### Selection of a crystal with a given formation energy from crystals that contain indium

Objective: identify which of 11 crystals that contain indium has a formation energy of −0.4293 eV/atom, within 0.0700 eV/atom. The formation energy is calculated for one candidate at a time with PBE in the unnamed code. Values of volume per atom for all candidates are available from earlier calculations and are given in the table.

\begin{tabular}{lrr}
\hline
candidate & structure & volume per atom (Å³) \\
\hline
In3BAs2P2 & R3m & 24.12 \\
MgIn3 & I4/mmm & 25.46 \\
AlInO3 & R3c & 10.54 \\
InMo3Te3 & P6\_3/m & 26.45 \\
Sc2Al2InN5 & Cm & 10.72 \\
Ga4InSb5 & R3m & 31.30 \\
NaScInHg & P4/nmm & 23.23 \\
GaInP2 & C2/m & 19.16 \\
ScGa3In2N6 & Cm & 13.60 \\
AlGaIn2P4 & P3m1 & 23.58 \\
GaInO3 & R3c & 11.47 \\
\hline
\end{tabular}

Earlier results for crystals that contain indium show that those with a larger volume per atom mostly have a higher formation energy. This guides the choice of candidates.

Candidate 1: Ga4InSb5. Calculated formation energy: −0.1367 eV/atom.

The value is too high. InMo3Te3, with its smaller volume per atom of 26.45 Å³, is calculated next and yields −0.2462 eV/atom.

Assuming a linear relation between the last two points gives 18.34 Å³. The remaining candidate closest to this in volume per atom is GaInP2 (19.16 Å³). Its value is 0.0029 eV/atom.

Contrary to the guiding assumption, GaInP2 gives a value further from the target. Volume per atom alone does not account for the result. Further candidates are calculated. Since the value exceeds the target, the search moves to a smaller volume per atom. ScGa3In2N6, at 13.60 Å³, gives −0.3995 eV/atom.

This crystal is the one sought, and the search ends.